## Finding the biaxial strain in the (001) plane that gives BaTiO3 (cubic perovskite) a wanted volume per atom

We want the volume per atom of BaTiO3 (cubic perovskite) to be 12.85 Å³, within 0.03 Å³, and vary the biaxial strain in the (001) plane to get there. The calculations use optB88-vdW in CP2K 2026.2. Possible runs are restricted to the settings -1.5, -0.75, 0, +0.75 and +1.5 %.

Starting at 0 %, the value comes out as 13.09 Å³. The value so far is too high. Since stretching a crystal usually gives it more volume, the next setting should lie on the side that corrects this, so the next run uses -1.5 %. It gives 12.85 Å³. That is close enough to the target 12.85 Å³, and the search ends after two runs.